The aim of this search is to find the share of Si replaced by Ge at which the longitudinal speed of sound of Si (diamond) reaches 8.8 km/s, within 0.2 km/s. Each setting is checked by a calculation with PBEsol in GPAW 26.7.0. Calculations are limited to a fixed set of settings, namely 0, 37.5, 62.5, 75 and 100 %.

Starting at 37.5 %, the workflow obtains 6.8 km/s. Because the result is too low and one run cannot tell which way to go, 75 % is tried as a second setting, giving 5.6 km/s. The last step moved the value the wrong way, so the next run is at 0 %, on the other side, and gives 8.7 km/s. The result is within the tolerance, so the workflow accepts it and stops the search.

The following table gathers the runs from the preceding steps, kept in the order in which they were made.

```json
[
  {"share replaced (%)": 37.5, "longitudinal speed of sound (km/s)": 6.8},
  {"share replaced (%)": 75, "longitudinal speed of sound (km/s)": 5.6},
  {"share replaced (%)": 0, "longitudinal speed of sound (km/s)": 8.7}
]
```